We searched among 11 crystals that contain magnesium for one with a formation energy of -1.6234 eV/atom, within 0.0600 eV/atom, calculating the formation energy with PBEsol in VASP for one candidate at a time.

The candidates and their volume per atom, taken from earlier calculations, are summarised in the following table.

| candidate | volume per atom (Å³) |
|---|---|
| Mg3CdTe2Se2 (Pm) | 30.035 |
| MgZn2HgO4 (Cm) | 13.094 |
| Mg3HgTe2Se2 (Pmmm) | 23.873 |
| Mg3Ge (P6_3/m) | 20.366 |
| MgAlGaO4 (R3m) | 10.335 |
| MgZn4CdO6 (P3m1) | 12.520 |
| MgGeSb2 (I-42d) | 31.176 |
| Mg3Cd3Se5S (P3m1) | 26.590 |
| MgTiIn2N4 (P-6m2) | 13.185 |
| MgCd5O6 (P31m) | 15.465 |
| SrMgSe2 (R-3m) | 24.763 |

Earlier results for crystals that contain magnesium link a larger volume per atom to a higher formation energy in most cases, and this tendency served as a guide in choosing among them.

We began with Mg3Ge, for which the calculation yields -0.0932 eV/atom.

This is above the target, so we turned to a crystal with a smaller volume per atom, namely MgAlGaO4 (10.335 Å³), which gives -2.4815 eV/atom.

A straight line through the last two results puts the target at a volume per atom of about 13.939 Å³. Of the candidates left, MgTiIn2N4 comes nearest, with 13.185 Å³. It gives -0.4953 eV/atom.

Going by a linear estimate through the last two results, the target lies at a volume per atom near 11.566 Å³. Among the remaining crystals, MgZn4CdO6 is closest with 12.520 Å³, and it gives -1.5917 eV/atom.

This candidate is accordingly the crystal in question, which brought the search to an end.